For CaHfTa2O8 (P2), we search for the strain along [001] under uniaxial stress that brings the volume per atom to 12.524 Å³, within 0.006 Å³. Each run uses optB88-vdW in SIESTA 5.4.2. Only the settings -2.4, -1.6, -0.8 and 0 % are available for a run, and the search stays within them.

Starting at -0.8 %, we find 12.487 Å³. At this point the value is too low. The next run uses 0 %, because stretching a crystal usually gives it more volume, and it gives 12.527 Å³. That is close enough to the target of 12.524 Å³, and the search ends here. The runs suggest, by interpolation, that exactly 12.524 Å³ lies at about -0.060 %.